# The Debye temperature of crystals that contain hafnium and selection of a candidate with the target value

For a set of 11 crystals that contain hafnium, a candidate with a Debye temperature of 309.6 K, within 10.0 K, was sought. The calculations were performed with UPET and PET-OMat-S, one candidate at a time. For each candidate, the mean atomic mass is already known and is given in the table below.

```
candidate    structure  mean atomic mass (u)
Hf2SiN4             Cc                    63
HfTa2CrN4         P3m1                    81
HfNiRu2Si4          Pm                    69
HfTiCrN3          I4mm                    53
Zr2HfAl3Ni3       Amm2                    69
HfCrC             P3m1                    81
Hf2GeSn            R3m                   137
HfZnPd6         P4/mmm                   110
HfTi2TaN4         P2/m                    64
HfMnGa2           Cmmm                    93
Hf2TiNbN4         Pmmm                    69
```

Earlier results for crystals that contain hafnium show that those with a higher mean atomic mass mostly have a lower Debye temperature. This trend was used to guide the choice of candidates. The calculation for Zr2HfAl3Ni3, chosen as the first candidate, yielded 377.6 K. This result is too high, so a crystal with a higher mean atomic mass was chosen next: HfTa2CrN4, whose mean atomic mass is 81 u. It gave 311.4 K. With 311.4 K, HfTa2CrN4 satisfies the target of 309.6 K, and the search was concluded after two runs.